At which biaxial strain in the (11-20) plane does LiNbO3 (R-3c) attain a volume per atom of 10.940 Å³, within 0.010 Å³? PBE calculations in Quantum ESPRESSO 7.5 address this. We considered exclusively the values 0, +0.5, +1 and +1.5 %.

A first calculation at 0 % returns 10.867 Å³. At this stage the result is too low. It is known that stretching a crystal usually gives it more volume. The search therefore moves to +0.5 %, which yields 10.945 Å³. Since this matches the target of 10.940 Å³ within the tolerance, no further runs are needed.